Which of 11 crystals that contain vanadium has a band gap of 2.874 eV, to within 0.200 eV? Candidates are calculated one after another with HSEsol in VASP. Relaxation of the crystal structures had been carried out beforehand with PBEsol.

The table below gives the known mean atomic mass for every candidate.

```
candidate  structure  mean atomic mass (u)
VMnB2O6          R-3                 22.35
HfVN2         P4/mmm                 64.36
Li2VSe2        P-4m2                 44.55
VPb2AsO6        Amm2                 63.63
NbVO5             Cm                 31.98
LaVO4       I4_1/amd                 42.31
HfVSe4            Pc                 90.89
Li4VInO6          Cm                 24.13
ZrVN2         P4/mmm                 42.55
TaNbV2O10         P4                 38.27
Li3VO4        Pmn2_1                 16.97
```

The search is guided by earlier results for crystals that contain vanadium: in these, a higher mean atomic mass is mostly accompanied by a smaller band gap. The first candidate is Li3VO4, whose band gap comes out as 5.677 eV. With the value too high, Li2VSe2 is chosen next for its higher mean atomic mass of 44.55 u. The calculation returns 0.000 eV. The straight line defined by the last two results meets the target at a mean atomic mass of approximately 30.59 u. The next calculation is therefore for NbVO5, whose mean atomic mass of 31.98 u is the closest available, and it gives 3.031 eV. This is close enough to the target of 2.874 eV, and the search concludes with this crystal after three runs.